Calculations with N12-SX in VASP 6.6.1 locate the biaxial strain in the (010) plane that brings the minimum direct gap of Cu2SiSe3 (Cc) to 1.582 eV, within 0.009 eV. All structures are those obtained by prior relaxation with r2SCAN. Results are available solely for -2.4, -1.6, -0.8 and 0 %.

Initially, at 0 %, the value is 1.455 eV.
Since the result at the extreme setting was already too low, the search continues on the one remaining side with -0.8 %, which gives 1.518 eV.
By a straight line through the two latest runs, the target lies at about -1.61 %, so -1.6 % is next, giving 1.581 eV.
The result matches the target of 1.582 eV within the tolerance, so the search ends after three runs.

A complete list of the runs, in the order made, follows.

```
strain (%),minimum direct gap (eV)
0,1.455
-0.8,1.518
-1.6,1.581
```